Exercise: at which share of P replaced by N does the lattice parameter a of AlP (zinc blende) reach 4.400 Å, within 0.050 Å? We answer this with calculations using PBEsol in Quantum ESPRESSO. Only the following settings can be computed: 0, 25, 50, 75 and 100 %.

We start at 25 %. The result is 5.178 Å.

This is too high. One run does not show which way to go. So a second run is made at 50 %. It gives 4.906 Å.

A linear estimate from the last two runs gives about 97 %. The nearest available setting is 100 %. There we get 4.380 Å.

The target of 4.400 Å is reached within the tolerance. The search ends after three runs.

Here are the runs from this exercise, listed in the order they were made.

| share replaced (%) | a (Å) |
|---|---|
| 25 | 5.178 |
| 50 | 4.906 |
| 100 | 4.380 |